Screening crystals that contain oxygen for a target Young's modulus

I looked for a Young's modulus of 189.99 GPa, within 7.00 GPa, among 10 crystals that contain oxygen. Each candidate was calculated in turn, using MACE-MPA-0+D3(BJ) in MACE.

Here is the formation energy of each candidate from earlier calculations.

```
candidate          formation energy (eV/atom)
AlGaCu2O4 (P-3m1)                      −1.849
Zr3Hf3Si2O16 (C2)                      −3.500
KNaNbBiO6 (F-43m)                      −1.949
ZrHfSiGeO8 (I-4)                       −3.073
SrCaO2 (P-3m1)                         −3.094
AuSbO4 (C2/c)                          −0.865
Ti4SN4O (Cm)                           −1.550
Hg2TeO4 (P2/c)                         −0.707
Ti2AlCuO6 (R3)                         −2.733
SiGe3C2O4 (C2)                         −1.008
```

I chose by formation energy. In earlier results for crystals that contain oxygen, crystals with a higher formation energy mostly have a lower Young's modulus.

The first candidate was ZrHfSiGeO8. Its Young's modulus came out at 248.83 GPa. The result was above the target. So I went to a higher formation energy and chose Ti2AlCuO6 (−2.733 eV/atom). That gave 208.96 GPa. That is too high, so I picked a crystal with a higher formation energy: AlGaCu2O4, at −1.849 eV/atom. It gave 172.92 GPa. The last two results, on a straight line, call for a formation energy near −2.268 eV/atom. Among the remaining crystals, KNaNbBiO6 is closest with −1.949 eV/atom. Its result was 194.31 GPa. This one fits, so I stopped here.